## Search over strain along [11-20] under uniaxial stress for a chosen volume per atom of ScInN2 (R3m)

I looked for the strain along [11-20] under uniaxial stress that gives ScInN2 (R3m) a volume per atom of 14.815 Å³, allowing 0.004 Å³ either way. The calculations use PBEsol in GPAW 26.7.0. The available runs cover 0, +0.75, +1.5 and +2.25 % and nothing in between.

The run at 0 % comes out at 14.753 Å³.

At this point the value was too low, and it is known that stretching a crystal usually gives it more volume. Following that, I tried +1.5 %, which gave 14.815 Å³.

This lies close enough to the target of 14.815 Å³, and I stopped after two runs.